**Screening crystals of space group I-42m for a target formation energy**

Here the question is which crystal among 13 crystals of space group I-42m reaches a formation energy of −0.567 eV/atom, within 0.060 eV/atom. We calculate the formation energy candidate by candidate with vdW-DF-cx in SIESTA.

For every candidate the mean nearest-neighbour distance is known from earlier calculations, and the table below summarises these values.

```
candidate   mean nearest-neighbour distance (Å)
K3NbO8                                    1.847
Rb3TaO8                                   1.887
Cu2ZnSnSe4                                2.458
Cu2ZnSnS4                                 2.319
K3TaO8                                    1.858
Zn2GaCuTe4                                2.599
ZnCu2PbSe4                                2.477
Mg2GaCuTe4                                2.659
Cs3TaO8                                   1.919
ZrZnCu2Se4                                2.457
TiZnCu2Se4                                2.433
TiZnCu2S4                                 2.293
Ca2GaCuTe4                                2.729
```

Among crystals of space group I-42m, earlier results show that the formation energy is mostly higher when the mean nearest-neighbour distance is larger, which gives us a sensible order in which to test the candidates.

1. Our first choice is K3NbO8. Its formation energy is −1.670 eV/atom.
2. The result lies below the target. Following the rule of thumb, we pick a crystal whose mean nearest-neighbour distance is larger, namely TiZnCu2Se4 (2.433 Å), and obtain −0.495 eV/atom.
3. Since we are above the target, the next candidate should have a smaller mean nearest-neighbour distance. We choose Cu2ZnSnS4, whose mean nearest-neighbour distance is 2.319 Å, and get −0.594 eV/atom.

This crystal is therefore the one we were looking for, and the search ends here.